Among 12 crystals of three elements, the search looks for a mean nearest-neighbour distance of 2.557 Å, allowing 0.030 Å. Each candidate is calculated separately with r2SCAN in VASP 6.6.1.

For each candidate, the mean atomic mass is known in advance. The table lists it.

| candidate | mean atomic mass (u) |
|---|---|
| HfVO4 (Cmmm) | 48.90 |
| Sc2InN3 (C2/m) | 41.13 |
| TaW2Mo (C2/m) | 161.15 |
| Al2CO (P-4m2) | 20.49 |
| Y2Sc3N5 (R-3m) | 38.27 |
| Na3BN2 (P2_1/c) | 17.97 |
| Al3Cu3Ru4 (Cm) | 67.59 |
| Cd3HgSe4 (Pm) | 106.71 |
| Zr3Hf3O2 (P1) | 105.14 |
| SrCa3Pb12 (Im-3m) | 168.39 |
| Ag4TeS (R-3m) | 98.52 |
| GaCuSe2 (P4/mmm) | 72.80 |

Among crystals of three elements, a higher mean atomic mass has mostly gone with a larger mean nearest-neighbour distance in earlier results. The search uses this as a guide.

The first candidate is Cd3HgSe4. Its mean nearest-neighbour distance comes out as 2.660 Å. This is too high, so the next candidate has a lower mean atomic mass: Ag4TeS, with 98.52 u. It gives 2.691 Å. The result for Ag4TeS moved away from the target, against the rule of thumb. The mean atomic mass alone does not decide the outcome. The search continues. Since the value is above the target, the search moves to a lower mean atomic mass. GaCuSe2, at 72.80 u, yields 2.608 Å. Fitting a straight line to the last two points places the target near a mean atomic mass of 57.00 u. HfVO4, with 48.90 u, is nearest among those left and yields 1.952 Å. By a linear estimate, the target corresponds to a mean atomic mass of about 70.94 u. Among the remaining crystals, Al3Cu3Ru4 at 67.59 u is closest. It gives 2.554 Å. This crystal is the one sought, and the search stops after five runs.